Calculations with CHGNet 0.3.0 in the chgnet package serve to determine the strain along [001] under uniaxial stress at which Mg3Cd (Cu3Au type) reaches a mean nearest-neighbour distance of 3.127 Å, within 0.001 Å. The accessible settings are limited to 0, +0.8, +1.6 and +2.4 %, and no intermediate values can be run.

Starting at 0 %, the result is 3.147 Å. With the first run at the end of the available range and its result too high, all remaining candidates lie on one side. +0.8 % is tried next and gives 3.137 Å.

A straight line through the last two runs reaches the target at about +1.60 %. The nearest available setting is +1.6 %, which gives 3.127 Å. This is within the tolerance of the target, and the search ends.